This search looks for the strain along [100] under uniaxial stress that gives Al4Ga4AsN7 (Pm) a density of 4.662 g/cm³. The tolerance is 0.004 g/cm³. Each run uses PET-OMat-S in UPET. Settings are fixed in advance. They are -1.6, -0.8, 0, +0.8 and +1.6 %, and runs are possible at these only.

The first run is at 0 %. It gives 4.681 g/cm³. So far the result is too high. Since stretching a crystal usually lowers its density, the search moves to +0.8 %. That run gives 4.660 g/cm³. The target is met. The search ends here, after two runs.